Finding the biaxial strain in the (001) plane that sets the band gap of ScPO4 (I4_1/amd)

The target is a band gap of 4.42 eV for ScPO4 (I4_1/amd), within 0.01 eV. The setting to vary is the biaxial strain in the (001) plane. Each run uses WC in ABINIT. The geometries used here were relaxed with another method, PBE. Runs are possible only at -1, 0, +1 and +2 %.

The first run is at -1 %. It gives 4.57 eV. Run one used an end setting and came out too high. That leaves settings on one side only. Next is +1 %, which gives 4.47 eV. A linear estimate from the last two runs gives about +2.0 %. The closest setting we can use is +2 %. The result is 4.42 eV. This is within the tolerance of the target value. We stop here after three runs.

The table below lists all runs in the order in which they were made.

| strain (%) | band gap (eV) |
|---|---|
| -1 | 4.57 |
| 1 | 4.47 |
| 2 | 4.42 |